Locating the biaxial strain in the (001) plane at which AlAs (zinc blende) attains a given band gap

A series of PBE0@PBE calculations in GPAW 26.7.0 was undertaken to establish the biaxial strain in the (001) plane at which the band gap of AlAs (zinc blende) lies within 0.02 eV of 2.39 eV. Structural relaxation had been carried out in advance with PBE, and the resulting geometries were used as given. It should be noted that results can be obtained only at -4.5, -3, -1.5 and 0 %.

The initial run was made at 0 % and produced 2.78 eV. The first run used the setting at one end of the range, and its value came out too high. That leaves only the settings on one side, so −3 % is tried next. It gives 2.53 eV. A linear estimate from the last two results places the target at about −4.7 %. The run was made at −4.5 %, the closest setting available, and yielded 2.39 eV. The result is within the tolerance, so no further runs are required.

The runs described above are listed below in the order in which they were carried out.

| strain (%) | band gap (eV) |
|---|---|
| 0 | 2.78 |
| −3 | 2.53 |
| −4.5 | 2.39 |